Problem: find the strain along [0001] under uniaxial stress at which the band gap of Cd2SeS (P3m1) reaches 0.611 eV within 0.007 eV. The band gap is calculated with PBE in CP2K. Only the settings 0, +1, +2 and +3 % can be computed.

Starting at 0 %, the result is 0.626 eV.

With +2 %, the next run gives 0.549 eV. This setting was chosen because the first run, made at the outermost available setting, gave a value above the target, which leaves settings on one side only.

The target lies between the results at 0 % and +2 %, so the next run is at +1 %, between the two. It gives 0.589 eV.

No available setting meets the tolerance. The target 0.611 eV lies between the results for 0 % and +1 %, which are neighbouring settings, but neither result is close enough. The closer of the two is 0 %, with 0.626 eV. Linear interpolation between the two results reaches the target at about +0.4 %.